For LiAlSn2P4 (I-4), the pressure is varied until the density reaches 3.497 g/cm³ within 0.020 g/cm³, with each run calculated by PET-OMat-S in UPET 0.3.1. At settings other than 0, 1.5, 3 and 6 GPa, no runs could be done.

A first run at 1.5 GPa results in 3.601 g/cm³.

Up to this point the value was too high. It is known that pressure raises the density, so the search moved to 0 GPa and obtained 3.507 g/cm³.

This meets the target within the tolerance, which ended the search.